We ask at which share of S replaced by Se the longitudinal speed of sound of BaS (rock salt) reaches 4.011 km/s, within 0.030 km/s. PBE calculations in VASP answer this. Calculations are available only at 0, 25, 50, 75 and 100 %.

We start at 75 %. This gives 3.752 km/s. The value lies below the target. A second run, at 100 %, gives 3.632 km/s and shows the direction. A straight line through the last two points meets the target near 21 %. We take 25 %, the nearest setting, which gives 4.030 km/s. The tolerance is met, and the search ends here.

Below, the runs appear in the order in which they were carried out.

```
share replaced (%)  longitudinal speed of sound (km/s)
75                                               3.752
100                                              3.632
25                                               4.030
```